For GeBi4Te7 (P-3m1), the strain along [11-20] under uniaxial stress is varied until the minimum direct gap equals 0.276 eV within 0.010 eV. Each run uses rev-vdW-DF2 in Quantum ESPRESSO. Runs are possible only at the following settings: 0, +1.2, +2.4 and +3.6 %.

Starting point: +3.6 %, with a result of 0.246 eV.

The first run used the outermost setting and gave a value that is too low. Only settings on one side remain, so the next run uses +2.4 %. It gives 0.308 eV.

The target of 0.276 eV lies between the results for +2.4 % and +3.6 %, two neighbouring settings, but neither result is within the tolerance. The search ends without a match. The closest result is 0.246 eV, from +3.6 %. A straight line between the two results reaches 0.276 eV at about +3.0 %.